Sought is the biaxial strain in the (001) plane that brings the minimum direct gap of TaTlCu2S4 (Ama2) to 1.37 eV, to within 0.02 eV, as calculated with PBEsol in GPAW. Runs can be done only at -2.4, -1.2, 0, +1.2 and +2.4 %.

A first calculation at 0 % yields 1.62 eV.

The result lies above the target. To find the direction, a second run is made at +1.2 %: 1.73 eV.

Next comes -2.4 %, the available setting nearest to -2.7 %, where a straight line through the last two runs reaches the target. It gives 1.38 eV.

Since this lies within the tolerance of the target value, no further runs are needed.